Here we look for a pressure that brings the minimum direct gap of Cs2CdSeSO6 (R3m) to 3.812 eV. The tolerance is 0.020 eV. The runs use PBEsol in GPAW 26.7.0. Keep the available settings in mind. They are 0, 1.5, 3 and 4.5 GPa, and nothing in between.

The first try is at 0 GPa, and it gives 3.556 eV. Since the first setting was at the end of the list and gave a value that is too low, the remaining settings all lie on one side. We take 3 GPa. The result is 3.811 eV. Good, that is within the tolerance. No more runs are needed.